This search looks for the strain along [001] under uniaxial stress that brings the uniaxial stress of SnO2 (rutile) to -3.57 GPa (tolerance 0.70 GPa). Calculations use SevenNet-0 in SevenNet 0.13.0. The available settings are limited to -3, -1.5, +1.5 and +3 %, and the answer must be sought among these.

We started at +3 % and got 6.94 GPa.

-1.5 % is the next setting to try, since the current value is too high and more stretching needs more tensile stress. It comes out at -3.75 GPa.

That matches -3.57 GPa within the tolerance. Search finished.